## Determination of the biaxial strain in the (001) plane that sets the strain normal to the plane of ZrCS (C2/m)

This search looks for the biaxial strain in the (001) plane that gives ZrCS (C2/m) a strain normal to the plane of -1.2 %, allowing 0.1 %. All runs are done in VASP with PBE. The settings at which a run can be performed are -2, -1, +1 and +2 %, and no intermediate values are available.

Run 1 is made at +1 %. Result: -0.6 %. The current value is too high. Since a crystal that is stretched in a plane usually gets thinner across it, the next run moves to +2 %, which gives -1.3 %. This meets the target of -1.2 % within the tolerance, and the search is complete after two runs. By interpolation, the value would equal -1.2 % exactly at about +1.86 %.